### Searching crystals of space group R3c for a given band gap

We seek, among 11 crystals of space group R3c, a crystal whose band gap is 1.255 eV, to within 0.200 eV. Candidates are calculated one after another with r2SCAN in the unnamed code. For each candidate, the volume per atom is already known from previous calculations. The table below shows these values.

| candidate | volume per atom (Å³) |
|---|---|
| LuGaO3 | 11.16 |
| Ag3AsO4 | 14.46 |
| MgHfO3 | 11.36 |
| HfCdO3 | 12.77 |
| SrTiO3 | 11.95 |
| CaHgF3 | 16.51 |
| YGaO3 | 11.19 |
| LuAlO3 | 10.00 |
| CaHgI3 | 40.22 |
| CdSnO3 | 12.39 |
| LiTaS3 | 19.15 |

Among crystals of space group R3c, a larger volume per atom has in earlier results mostly gone together with a smaller band gap. The search draws on this tendency.

Starting with HfCdO3, we obtain 3.063 eV. The next candidate, LiTaS3, has a larger volume per atom of 19.15 Å³, since the last result was too high. It gives 1.189 eV. This meets the target of 1.255 eV within the tolerance. The crystal sought has been found after two runs.